# Candidates for a given effective electron mass among crystals of space group C2/c

Among 14 crystals of space group C2/c, a crystal with an effective electron mass of 1.23 mₑ, within 0.09 mₑ, is sought. Candidates are calculated one after the other with PBEsol in the unnamed plane-wave code.

Earlier calculations provide the band gap of every candidate, as shown below.

| candidate | band gap (eV) |
|---|---|
| Nb2O5 | 2.60 |
| Na2TiO3 | 3.36 |
| Sr2ScTaO6 | 3.44 |
| NaMgAlS3 | 2.01 |
| Ca2In2O5 | 1.07 |
| NaMgAlO3 | 2.54 |
| KAgGeO3 | 0.87 |
| LaNbS4 | 0.32 |
| ThTi2O6 | 3.24 |
| CaZnSi2O6 | 4.15 |
| Sr3Si2P4 | 0.85 |
| NaMgAlSe3 | 1.06 |
| KAgSiO3 | 1.57 |
| Na3ClF2 | 4.91 |

Earlier results for crystals of space group C2/c show that those with a larger band gap mostly have a larger effective electron mass. This trend is used to guide the choice of candidates.

1. A first calculation was made for NaMgAlSe3, giving 0.17 mₑ.
2. Since the result was too low, Nb2O5 was chosen next for its larger band gap of 2.60 eV. A value of 1.20 mₑ was obtained.

This is the crystal that was looked for, and no further candidates are examined. In total, two runs were required.